## ZrSO (P4/nmm): setting the minimum direct gap by changing the biaxial strain in the (001) plane

At which biaxial strain in the (001) plane does the minimum direct gap of ZrSO (P4/nmm) reach 1.706 eV, within 0.010 eV? Calculations with G0W0@PBE in ABINIT answer this. The crystal structures were relaxed beforehand with another method, PBE. Only the values -1, 0, +1 and +2 % can be sampled in the calculations.

The first run, at +2 %, gives 1.956 eV. Run one used the outermost setting, and the value came out too high. The remaining settings are all on one side. The search moved to 0 %. This run gave 1.796 eV. A linear estimate from the last two runs puts the target near -1.1 %. The closest setting is -1 %. It gives 1.712 eV. At -1 %, the value is 1.712 eV. This meets the target of 1.706 eV. The search took three runs.